Screening crystals of space group P1 for a wanted effective electron mass

Out of 12 crystals of space group P1, which one has an effective electron mass of 0.458 mₑ, to within 0.050 mₑ? I calculated the candidates one by one with PBE in SIESTA 5.4.2. All structures used here come from an earlier relaxation with PBEsol. Earlier calculations give the band gap for every candidate, listed below.

| candidate | band gap (eV) |
|---|---|
| B3P2C6N | 1.64 |
| YScTa2O8 | 3.26 |
| Zn4Cd6Te3SeS6 | 1.04 |
| Al2GaInSbAs3 | 0.75 |
| Li3Mg2AgC4O12 | 3.04 |
| ZrHf2Sn3N8 | 1.19 |
| Zr3HfS8 | 0.88 |
| Zn2Cd3TeSeS3 | 1.08 |
| HfSi4GeN8 | 2.45 |
| ScAl4Ga2InO12 | 3.27 |
| YSc2In2N5 | 1.44 |
| ScInSiGeO7 | 3.37 |

In crystals of space group P1, the band gap and effective electron mass have tended to move together in earlier results: a larger band gap mostly means a larger effective electron mass. That guides the search. The first candidate, Zn2Cd3TeSeS3, gives 0.116 mₑ. This is too low. Going to a larger band gap leads to B3P2C6N, at 1.64 eV, which gives 0.824 mₑ. From a straight line through the two most recent results, the target should sit at a band gap of about 1.35 eV. The best match left is YSc2In2N5 at 1.44 eV, giving 0.473 mₑ. This crystal matches the target within tolerance, which ends the search.